Search for the biaxial strain in the (100) plane that gives Zr2TeSe3 (Cm) a target volume per atom

At which biaxial strain in the (100) plane does Zr2TeSe3 (Cm) have a volume per atom of 27.30 Å³? A deviation of up to 0.04 Å³ is accepted. The search uses r2SCAN+D3(BJ) calculations run in VASP 6.6.1. Only the settings -1, -0.5, 0, +0.5 and +1 % are available for runs.

Run 1: 0 %. Result: 27.08 Å³. The last result was too low. It follows from physics that stretching a crystal usually gives it more volume. The search accordingly proceeds to +1 %. The run gives 27.50 Å³. A straight line through the last two runs reaches the target at about +0.52 %. The nearest available setting is +0.5 %. It gives 27.29 Å³. The target of 27.30 Å³ is met within the tolerance. The search stops here.